For MgZn3O4 (P3m1), the aim is a strain normal to the plane of -1.39 %, within 0.30 %. The biaxial strain in the (0001) plane is varied, and each setting is calculated with PBE in VASP. The accessible settings are limited to -3, -1.5, +1.5 and +3 %.

A first run at -1.5 % gives 1.40 %. Because a crystal that is stretched in a plane usually gets thinner across it, the search can respond to a value that is too high in a definite way. It continues with +1.5 %. That run gives -1.49 %. The result lies within the tolerance. The setting +1.5 % gives -1.49 %, which meets the target of -1.39 %. In all, two runs were needed.